## Screening crystals of three elements by elastic constant C33

Which of 10 crystals of three elements has an elastic constant C33 of 230 GPa, within 10 GPa? We calculate the elastic constant C33 one candidate at a time with AM05 in SIESTA.

For each candidate, the volume per atom is already known from earlier calculations:

```
candidate  structure  volume per atom (Å³)
Mg2SeS         P-4m2                 24.95
GaAlSb2          R3m                 29.36
GaBP2          P-4m2                 15.70
Cd2SeS         P-4m2                 26.34
LiNbO3           R3c                 10.69
AlInO3           R3m                 11.10
BaMg2Sb2       P-3m1                 31.99
ScGaN2          R-3m                 10.37
PbClF         P4/nmm                 20.38
MgCd2Te3      P6_3mc                 34.95
```

The search relies on earlier results for crystals of three elements, in which a larger volume per atom mostly comes with a lower elastic constant C33.

Our first calculation, for ScGaN2, yields an elastic constant C33 of 421 GPa.

The last value lies above the target, so the next candidate needs a larger volume per atom. We choose Mg2SeS (24.95 Å³), which gives 66 GPa.

A linear estimate from the last two results suggests a volume per atom of roughly 18.21 Å³. The closest remaining candidate is PbClF, with 20.38 Å³, whose calculation yielded 72 GPa.

The last value lies below the target, so the next candidate needs a smaller volume per atom. We choose LiNbO3 (10.69 Å³), which gives 220 GPa.

This crystal meets the criterion, and the search closes.